Screening crystals that contain iodine for a target minimum direct gap

Among 9 crystals that contain iodine, the aim is to find one with a minimum direct gap of 1.46 eV, within 0.04 eV. The minimum direct gap is calculated with PBEsol in GPAW, one candidate at a time. The crystal structures were relaxed beforehand with rev-vdW-DF2. The candidates and their known mean atomic masses are listed below.

| candidate | mean atomic mass (u) |
|---|---|
| Ge2SbS2I3 (Cmcm) | 88.98 |
| Tl2ICl (Amm2) | 142.78 |
| PbIBr (P3m1) | 138.00 |
| In2PI (P-6m2) | 96.88 |
| SrPbAsI (R3m) | 124.16 |
| SrPbPI (R3m) | 113.17 |
| SrPbSbI (R3m) | 135.87 |
| InI (Cmcm) | 120.86 |
| SeSI4 (Cmmm) | 103.11 |

Earlier work on crystals that contain iodine links the mean atomic mass to the minimum direct gap. Where the mean atomic mass is higher, the minimum direct gap is mostly larger as well. This guides the selection.

1. The calculation begins with InI and yields 1.12 eV.
2. Since the result is too low, a candidate with a higher mean atomic mass is chosen. PbIBr has a mean atomic mass of 138.00 u and gives 2.27 eV.
3. A linear estimate based on the two most recent results suggests a mean atomic mass of about 125.93 u. The nearest remaining crystal is SrPbAsI, whose mean atomic mass is 124.16 u. It gives 1.47 eV.

This is the crystal that was looked for. No further candidate needs to be examined.